Calculations with PBE in the unnamed code are used to identify which of 11 crystals of space group P6/mmm has a density of 6.014 g/cm³, within 0.200 g/cm³. The candidates are treated one at a time. The following table gives the mean atomic mass of every candidate, which is known in advance.

```
candidate	mean atomic mass (u)
B5C2	11.15
Y2Si2F	50.60
Ga3As	71.02
Na2Sc	30.31
Na2LuSi	62.26
Zn2Se	69.91
K2Be2Pt	58.26
Ga3BSb2	77.25
CsH5	22.99
Nb2Te	104.47
MgWH5	30.46
```

In earlier results for crystals of space group P6/mmm, the mean atomic mass and the density mostly rise together: a higher mean atomic mass goes with a higher density. This is used to select candidates.

A first calculation for CsH5 yields 3.352 g/cm³.

Since the value is too low, a candidate with a higher mean atomic mass follows, namely K2Be2Pt with 58.26 u. The calculation gives 3.005 g/cm³.

The result for K2Be2Pt does not follow the rule of thumb, as it moved away from the target. The mean atomic mass is therefore not all that matters, and the search is continued. As the value falls short of the target, the next candidate is chosen with a higher mean atomic mass. This is Nb2Te (104.47 u), which yields 8.031 g/cm³.

A straight line through the last two results puts the target at a mean atomic mass of about 85.93 u. Of those left, Ga3BSb2 comes nearest (77.25 u), and it gives 6.086 g/cm³.

The search is complete, since this crystal meets the target, 6.014 g/cm³.